Goal: find a crystal among 12 crystals of four elements with an effective electron mass of 0.216 mₑ ± 0.040 mₑ. Each candidate gets its own WC run in Quantum ESPRESSO. Structures: relaxed earlier with PBE, then used as they were.

For each candidate, the minimum direct gap from earlier calculations is as follows.

```
candidate          minimum direct gap (eV)
KZr2BiO6 (C2/m)                        3.1
KHf2BiO6 (C2/m)                        3.2
Ba2TiSnO6 (Fm-3m)                      2.7
AlInBN3 (P3m1)                         0.8
Ta4AgBiO12 (P-1)                       2.6
Ba2TiPbO6 (Fm-3m)                      1.3
AlGaBN3 (P3m1)                         3.1
Sc2Al3BN6 (P3m1)                       2.2
CsTlAs2F12 (P-1)                       5.0
HfGePb2N4 (Cm)                         2.3
Ba2ZrTiO6 (Fm-3m)                      2.3
Ba2ZrTiO6 (Amm2)                       3.1
```

Earlier results for crystals of four elements show that those with a larger minimum direct gap mostly have a larger effective electron mass as well. That guides which candidate to try.

I started with Ba2ZrTiO6 (Amm2), which gives an effective electron mass of 0.704 mₑ. That's too high, so next is a crystal with a smaller minimum direct gap: Ba2TiSnO6, at 2.7 eV. It gives 0.462 mₑ. The result is above the target, so the next candidate should have a smaller minimum direct gap. HfGePb2N4 has 2.3 eV and comes out at 0.528 mₑ. With HfGePb2N4, the result moved off target despite its minimum direct gap. The search goes on. Since the value exceeds the target, the search moves to a smaller minimum direct gap. Sc2Al3BN6, at 2.2 eV, gives 0.685 mₑ. Against the rule of thumb, Sc2Al3BN6 moved away from the target. Minimum direct gap is a guide, not the whole story. Being too high, the result leads to Ba2TiPbO6, a candidate with a smaller minimum direct gap of 1.3 eV. Its calculation gives 0.365 mₑ. A straight line through the last two results puts the target at a minimum direct gap of about 0.9 eV. Among the remaining candidates, AlInBN3 comes nearest, at 0.8 eV. It gives 0.240 mₑ. So this crystal is the one, and no further candidates need checking.